Here we want to know what share of Ca replaced by La brings the density of Sr3Ca4 (Cm) to 3.2 g/cm³, within a tolerance of 0.1 g/cm³. Each step is a calculation with WC using SIESTA. Before you choose, check which settings are available. The calculations exist only for 0, 37.5, 62.5, 87.5 and 100 %.

As a first run, we take 62.5 %. This gives 3.8 g/cm³.

Too high so far. One run is not enough to tell the direction, so the next calculation is at 0 %, giving 2.3 g/cm³.

From the last two runs, a linear estimate puts the target at roughly 38 %. We take 37.5 %, the nearest available setting, and obtain 3.2 g/cm³.

We are now within the tolerance, which ends the search after three runs.

For reference, here are all the runs from this walkthrough, listed in the order they were carried out.

\begin{tabular}{lr}
\hline
share replaced (\%) & density (g/cm³) \\
\hline
62.5 & 3.8 \\
0 & 2.3 \\
37.5 & 3.2 \\
\hline
\end{tabular}